Which of 12 crystals that contain sulfur has an electronic permittivity of 5.688, within 0.060? To answer this, HLE16 calculations in VASP 6.6.1 were run for one candidate at a time. All structures were taken from prior relaxations with r2SCAN.

The band gap of each candidate was known from earlier calculations and is listed below.

```
candidate	structure	band gap (eV)
LiGaSeS	I2_12_12_1	3.38
Zn3CdSeS3	P3m1	2.79
BeS	zinc blende	4.62
Zn3HgSeS3	P3m1	2.07
Ba2HfS4	I4/mmm	1.11
Mg2GaAuS4	I-42m	2.65
MgS	NiAs type	4.26
Mg2GaAgS4	I-42m	3.47
Mg6SeS5	P-62m	3.97
Mg3ZnS4	P-43m	4.47
Mg6Se5S	P-62m	3.09
Mg3SeS2	Cmcm	3.77
```

The choice of candidates followed a trend seen in earlier results for crystals that contain sulfur: where the band gap was larger, the electronic permittivity was mostly lower.

The search began with BeS, which gave 4.493.

Below target, so the search moved to a smaller band gap: Mg2GaAuS4 (2.65 eV) gave 4.361.

For Mg2GaAuS4, the value went the wrong way despite the rule of thumb. The band gap alone did not decide the outcome, and the search went on. Since the value fell short of the target, Ba2HfS4 was chosen for its smaller band gap of 1.11 eV. Its result was 5.699.

With this result inside the tolerance, the crystal was identified and no further candidates were examined. The search used three runs.